Adjusting the pressure until AlSb (zinc blende) has the required lattice parameter a

Which pressure puts the lattice parameter a of AlSb (zinc blende) at 6.020 Å, within 0.010 Å? Calculations with PET-OMat-S+D3(BJ) in UPET 0.3.1 settle it. Runs are only available at 0, 2, 4 and 8 GPa.

The first run, at 0 GPa, gives 6.154 Å.

The value is too high, and since pressure usually shortens the lattice parameters, the next run uses 4 GPa. It gives 6.024 Å.

That meets the target of 6.020 Å within the tolerance, so no further runs are needed.